For V3GeN (Cmcm), the biaxial strain in the (001) plane is sought at which the volume per atom equals 12.04 Å³ to within 0.02 Å³. The calculations employ CHGNet 0.3.0 and were run in the chgnet package. The available settings are limited to 0, +1.2, +2.4 and +3.6 %, and calculations at intermediate values are not possible.

The initial run was made at +3.6 % and produced 12.29 Å³. Because stretching a crystal usually gives it more volume, a value that is too high indicates which side of the range to pursue. The run at +2.4 % was chosen on that basis and yields 12.16 Å³.

A linear estimate from the last two results places the target at about +1.3 %. The run was made at +1.2 %, the closest setting available, and yielded 12.05 Å³. This value agrees with the target of 12.04 Å³ within the tolerance, and the search ends here.